**Screening crystals of space group P3m1 for a given effective hole mass**

Which of 11 crystals of space group P3m1 has an effective hole mass of 0.373 mₑ, within 0.030 mₑ? We calculate the effective hole mass for one candidate at a time with PBE in GPAW 26.7.0. The crystal structures had been relaxed beforehand with LDA.

The table below summarizes what earlier calculations give for the minimum direct gap of each candidate.

```
candidate  minimum direct gap (eV)
ScAl2InN4                     1.66
B6Sb5P                        0.69
YScGaN3                       1.77
Mg3ZnSe4                      2.05
Mg3ZnO4                       2.19
Zn4SeS3                       1.83
Si5SnC6                       2.45
B3SbAsP                       1.53
Mg2ZnCdO4                     0.99
AlGaIn4N6                     0.37
Al3SbAsP                      0.74
```

Earlier results for crystals of space group P3m1 show that those with a larger minimum direct gap mostly have a larger effective hole mass, which helps guide the choice here.

1. The search opens with Si5SnC6, and its effective hole mass is 0.623 mₑ.
2. With the result above the target, we try Mg3ZnSe4, whose minimum direct gap of 2.05 eV is smaller. Its result is 0.430 mₑ.
3. From a linear estimate based on the last two results, the target lies at a minimum direct gap of about 1.93 eV. Among those left, Zn4SeS3 is nearest (1.83 eV) and gives 0.388 mₑ.

This crystal fits the target of 0.373 mₑ, which ends the search.